### Search for the strain along [11-20] under uniaxial stress that gives Al10WMo (P312) a target volume per atom

At which strain along [11-20] under uniaxial stress does the volume per atom of Al10WMo (P312) come to 15.00 Å³, within 0.01 Å³? Calculations with PET-OMAD-S, run in UPET, are used to answer this. No settings other than -1.5, -1, -0.5 and 0 % are available for runs.

The search begins at 0 %, which gives 15.13 Å³. The value so far is too high. Since stretching a crystal usually gives it more volume, −0.5 % was run next. It gave 15.08 Å³.

A straight line through the last two runs reaches the target at about −1.30 %. The nearest available setting, −1.5 %, gives 15.00 Å³. The target of 15.00 Å³ is met within the tolerance. The search is complete after three runs.